The goal is a mean nearest-neighbour distance of 2.4132 Å for InCuGeSe4 (I-4), give or take 0.0006 Å. The question is what biaxial strain in the (001) plane gets there. We use PBEsol calculations in Quantum ESPRESSO 7.5 to find out. Runs were possible at a fixed set of settings only. These were -2, -1, 0, +1 and +2 %.

At 0 %, the calculation gives 2.4195 Å. The search tries -2 % next and gets 2.4133 Å. The reason for this choice is simple. The value was too high, and stretching a crystal usually moves its atoms apart. The value is within the tolerance. No further runs are needed.